Screening of crystals that contain gallium with respect to minimum direct gap

Which of 15 crystals that contain gallium has a minimum direct gap of 1.432 eV, within 0.100 eV, was determined by calculating the minimum direct gap of the candidates one by one with PBEsol in VASP. Below, the volume per atom known from earlier calculations is tabulated for each of the candidates.

| candidate | volume per atom (Å³) |
|---|---|
| AlGa2Sb3 (Cm) | 28.846 |
| GaN (zinc blende) | 11.363 |
| AlGa2N3 (P-3m1) | 9.038 |
| YScGa2O6 (P-3m1) | 11.631 |
| VGaO4 (P-42_1m) | 10.069 |
| Al2GaInN4 (I-42m) | 11.797 |
| GaIn3P4 (Pmm2) | 23.972 |
| Al4Ga2Sb3As3 (Cm) | 25.812 |
| Mg2Ga3InO8 (R-3m) | 11.043 |
| Al5GaSb4P2 (Cm) | 25.976 |
| YGaN2 (R3m) | 14.588 |
| ScGa2InS6 (R3) | 19.625 |
| Y3GaO6 (Cmc2_1) | 13.039 |
| VGaPb2O6 (Pmm2) | 13.121 |
| AlGa5As6 (Pmm2) | 22.750 |

The choice of the next candidate was based on earlier results for crystals that contain gallium, according to which a larger volume per atom is mostly accompanied by a smaller minimum direct gap. For AlGa2Sb3, the first candidate, the minimum direct gap was calculated as 0.223 eV. As the value was too low, AlGa5As6 was taken next because of its smaller volume per atom of 22.750 Å³. A value of 0.632 eV was obtained. According to a linear estimate, the target corresponded to a volume per atom of about 10.826 Å³. The next candidate was Mg2Ga3InO8 (11.043 Å³), which gave 2.646 eV. A straight line through the last two results put the target at a volume per atom of about 18.100 Å³. Of the candidates left, ScGa2InS6 came nearest, at 19.625 Å³, and gave 1.359 eV. This crystal is therefore the one that was sought, and the search was ended.